This search examines 11 crystals of two elements for a phonon-limited resistivity at 300 K of 5.2 μΩ cm, with a tolerance of 0.7 μΩ cm. Each candidate is calculated individually with PBEsol, using the unnamed plane-wave code.

For each candidate, the Drude plasma energy is available from earlier calculations. The values are as follows.

\begin{tabular}{lr}
\hline
candidate & Drude plasma energy (eV) \\
\hline
PdRu (P4/nmm) & 7.203 \\
Ni2W (Cmcm) & 3.348 \\
Al5Cu (Pmmm) & 9.835 \\
SrAg5 (P6/mmm) & 6.440 \\
NbMo (P2\_1/m) & 7.997 \\
ZrAu2 (I4/mmm) & 2.443 \\
LiMg (P4/mmm) & 7.020 \\
ReW (CsCl type) & 8.698 \\
Cu2Rh (Immm) & 5.579 \\
VH2 (fluorite) & 5.177 \\
PtRu (P4/nmm) & 7.516 \\
\hline
\end{tabular}

Since earlier results for crystals of two elements show a lower phonon-limited resistivity at 300 K mostly where the Drude plasma energy is higher, the candidates are chosen with this in view. The first calculation, for ZrAu2, gives 58.1 μΩ cm. This is too high, so a crystal with a higher Drude plasma energy is taken next. The choice is Al5Cu, with a Drude plasma energy of 9.835 eV, and it gives 4.8 μΩ cm. This result matches the target within the tolerance, so the crystal is the one being looked for. The search required two runs.